**Tuning the mean nearest-neighbour distance of Ba2VBiN4 (P4mm) by pressure**

At which pressure does the mean nearest-neighbour distance of Ba2VBiN4 (P4mm) reach 2.18 Å, within 0.01 Å? PBEsol calculations in VASP answer this. Calculations are limited to the settings 0, 4, 8 and 16 GPa.

At 0 GPa, the first result is 2.20 Å. The value so far is too high. Since pressure usually brings the atoms closer together, the next setting is 8 GPa, which gives 2.15 Å. A linear estimate based on the last two runs gives about 3.2 GPa. The closest setting available is 4 GPa, with 2.18 Å. That meets the target 2.18 Å within the tolerance. Search complete after three runs.